## Finding the thickness of a film with (110) faces that gives Ta (bcc) the wanted mean nearest-neighbour distance

The aim was to find the thickness of a film with (110) faces at which Ta (bcc) has a mean nearest-neighbour distance of 2.852 Å, to within 0.001 Å, using EAM calculations in LAMMPS. Calculations are available only at 7, 11.6, 16.3 and 20.9 Å, so the answer is limited to these settings.

The search began at 7 Å, where the value is 2.842 Å. With the first run at an extreme setting giving too low a value, there was only one way to go, and 16.3 Å was run next, giving 2.849 Å. That step went the right way but not far enough, so we moved further to 20.9 Å, which gives 2.852 Å. The result falls within the tolerance, so no further runs are needed. In total the search took three runs.